## Finding the share of N replaced by As that gives BN (zinc blende) the wanted heat capacity at 300 K

Here the target is a heat capacity at 300 K of 17.2 J/(K·mol of atoms) for BN (zinc blende), within 0.3 J/(K·mol of atoms), and the quantity we vary is the share of N replaced by As. Calculations are done with PET-OMAD-S in UPET 0.3.1. Keep in mind that calculations are available only at 0, 25, 50, 75 and 100 %, so the answer has to be one of these settings.

The calculation at 75 % comes out at 16.6 J/(K·mol of atoms).

This is too low, and one run does not tell us which way to go. A second run at 50 % gives 15.4 J/(K·mol of atoms).

Moving away from the target tells us to reverse. A run at 100 % yields 17.4 J/(K·mol of atoms).

That is within the tolerance, which ends the search after three runs.